Among 8 crystals of space group P6_3mc, I wanted to find one with a band gap of 2.11 eV, allowing 0.04 eV. Rather than calculating all of them, I computed the band gap with HSE06@PBE in GPAW for one candidate after another. The atomic positions and cell shapes are those obtained by an earlier relaxation with PBE.

I list here the mean atomic mass of the candidates, a quantity already available for all of them.

```
candidate  mean atomic mass (u)
NbTlC2                    80.33
Ga3As2P                   65.00
NbGaC2                    46.66
NbAlC2                    35.98
NbInC2                    57.94
Mg2HgS3                   57.56
Al3GaPN3                  27.96
CdS                       72.23
```

To choose among the candidates, I rely on a trend seen in earlier results for crystals of space group P6_3mc: where the mean atomic mass is higher, the band gap is mostly smaller.

The first candidate is NbAlC2, with a band gap of 1.33 eV. This is too low, so I turned to a crystal with a lower mean atomic mass: Al3GaPN3, whose mean atomic mass is 27.96 u. It gives 2.11 eV. The search is over: this is the crystal that meets the target of 2.11 eV.